Finding the biaxial strain in the (001) plane that gives CaHoPd2 (Heusler) a chosen mean nearest-neighbour distance

Our question: at what biaxial strain in the (001) plane does the mean nearest-neighbour distance of CaHoPd2 (Heusler) reach 2.98 Å, within 0.01 Å? We answer it with PBEsol calculations in VASP 6.6.1. We can only run the calculation at a fixed set of settings. These are -1.5, 0, +1.5 and +3 %.

We start at 0 %. The result is 3.00 Å. So far the value is too high. Since stretching a crystal usually moves its atoms apart, the search moves to -1.5 %. That run gives 2.98 Å. This is close enough to the target of 2.98 Å. We stop here.